Consider WMo (Cmmm). Calculations with LDA in VASP 6.6.1 are used to find the biaxial strain in the (010) plane at which its maximum zone-centre phonon frequency without LO shift equals 232.4 cm⁻¹, to within 2.0 cm⁻¹. The setting cannot be varied freely here, because results can be obtained at 0, +1.5, +3 and +4.5 % and at no other values.

Our first run is made at +4.5 %, and it gives 223.8 cm⁻¹. The value from the first run, made at an extreme setting, is too low. Because no setting lies further out on that side, the search must turn toward the others, and the next run, with +3 %, gives 233.6 cm⁻¹. This is within the tolerance of the target, so the search ends here.